### Volume per atom of Pt4Ru (I4/mmm) as a function of biaxial strain in the (001) plane

At what biaxial strain in the (001) plane does the volume per atom of Pt4Ru (I4/mmm) come to 15.48 Å³, within 0.01 Å³? To answer this, we carried out SevenNet-0 calculations with SevenNet. The setting can take only the values -1.5, -0.75, 0, +0.75 and +1.5 %, and no other values were available for the calculations.

The first run, at 0 %, gives 15.43 Å³. At this point the value is too low. It is known that stretching a crystal usually gives it more volume. Following this, we chose +1.5 %, which gives 15.54 Å³.

Fitting a straight line to the last two points gives an estimate of about +0.68 %. The next run is at the nearest available setting, +0.75 %, and gives 15.48 Å³. This is within the tolerance, so the search is complete.